We search for the pressure that brings the mean nearest-neighbour distance of YHF (half-Heusler) to 2.32 Å, within 0.01 Å, using PBE calculations in VASP. The available settings are limited to 0, 4, 8 and 12 GPa.

The first run, at 0 GPa, gives 2.35 Å. Because pressure usually brings the atoms closer together, a value that is too high points to the next setting, 8 GPa. It gives 2.29 Å. Fitting a straight line to the last two runs puts the target near 4.0 GPa. At 4 GPa, the nearest available setting, the result is 2.32 Å. The result is within tolerance, which ends the search after three runs.